## Finding the strain along [001] under uniaxial stress that sets the volume per atom of PdPtSi2 (Pmc2_1)

Which strain along [001] under uniaxial stress gives PdPtSi2 (Pmc2_1) a volume per atom of 15.143 Å³, within 0.010 Å³? Runs with r2SCAN in GPAW are used to find it. Runs are available only at -2, -1, 0, +1 and +2 %.

The search starts at -1 %. The result is 14.964 Å³. So far the result is too low. Because stretching a crystal usually gives it more volume, the search moved to +1 %. That run gave 15.084 Å³. A straight line through the last two runs reaches the target at about +2.0 %. The nearest available setting is +2 %. It gives 15.136 Å³. The search finished after three runs. The last result is within the tolerance.

Each run described above appears in the table below. The order is the order of computation.

```
strain (%)  volume per atom (Å³)
-1                        14.964
1                         15.084
2                         15.136
```